A target change in volume per atom among point defects in crystals that contain nitrogen

Suppose we want a crystal with a change in volume per atom of 2.34 %, give or take 0.20 %, among 8 point defects in crystals that contain nitrogen. We calculate the change in volume per atom of the candidates one by one with PBEsol, using Quantum ESPRESSO 7.5.

Before starting, it helps to look at the distance to the site's neighbours of the candidates, which earlier calculations have already provided.

| candidate | crystal structure | defect | mean distance to neighbours (Å) |
|---|---|---|---|
| Si3Ge3N8 | Pm | S-doped, cell of 28 atoms | 2.1641 |
| YSc2N3 | I4/mmm | Pb-doped, cell of 30 atoms | 2.4712 |
| ZrSi2Ge3N8 | R-3m | Se-doped, cell of 28 atoms | 2.2085 |
| Sc3AlN4 | Pmmm | S-doped, +0.75% biaxial strain in the (100) plane, cell of 32 atoms | 2.3625 |
| AlBPN | R3m | O-doped, cell of 28 atoms | 1.7386 |
| CdGeN2 | P3m1 | 12.5% C | 1.8416 |
| YSc5N6 | P-3m1 | Ti-doped, cell of 36 atoms | 2.1565 |
| Zr5HfN6 | C2/m | 16.7% C | 2.2745 |

For point defects in crystals that contain nitrogen, earlier results show that the distance to the site's neighbours and the change in volume per atom mostly rise together, so that a larger distance to the site's neighbours goes with a larger change in volume per atom. We used this trend to pick the next candidate.

We begin the search with Zr5HfN6 with 16.7% C and obtain a change in volume per atom of 1.40 %.

This is too low, so we next take a crystal with a larger distance to the site's neighbours: S-doped Sc3AlN4, whose distance to the site's neighbours is 2.3625 Å. It gives 1.83 %.

Drawing a straight line through the last two results, we expect the target near a distance to the site's neighbours of 2.4669 Å. The closest remaining candidate is Pb-doped YSc2N3 (2.4712 Å), which yields 2.32 %.

This crystal fulfils the target of 2.34 %. It is the one we were looking for, found after three runs.